**Which of the single layers has the wanted ionisation energy**

Using HSE06 in VASP, we calculate the ionisation energy of 14 single layers one at a time until one lies within 0.100 eV of 6.903 eV. The geometries used here come from earlier relaxations with PBE. Earlier calculations give the band gap for every candidate. These values are collected in the following table.

| candidate | band gap (eV) |
|---|---|
| CdHgBr4 | 3.25 |
| Hf6TeSe10S | 1.18 |
| La2Se2O | 0.98 |
| MnBi2Se4 | 1.42 |
| SbN | 2.64 |
| PtPbSe4 | 0.49 |
| Bi2TeSe2 | 1.60 |
| MgCdI4 | 3.30 |
| MgSnI6 | 1.81 |
| AsN | 2.88 |
| CdHgCl4 | 3.95 |
| Ga2In2Te2SeS | 2.00 |
| Hg2SnBr6 | 2.42 |
| Zr4Te3SeS4 | 0.46 |

Earlier results for single layers suggest a rule. Those with a larger band gap mostly show a higher ionisation energy, and this steers the choice. First we calculate Hf6TeSe10S: the ionisation energy is 5.980 eV. The value is too low. Hg2SnBr6, with a larger band gap of 2.42 eV, comes next and gives 7.048 eV. A straight line through the last two results puts the target at a band gap of about 2.25 eV. Of those left, Ga2In2Te2SeS comes nearest (2.00 eV), and it gives 6.048 eV. The search ends without a match. Based on the results so far and the search rule, the wanted crystal should have a band gap between 2.00 eV and 2.42 eV, but none of the untried candidates falls in that range. The closest result came from Hg2SnBr6, with 7.048 eV.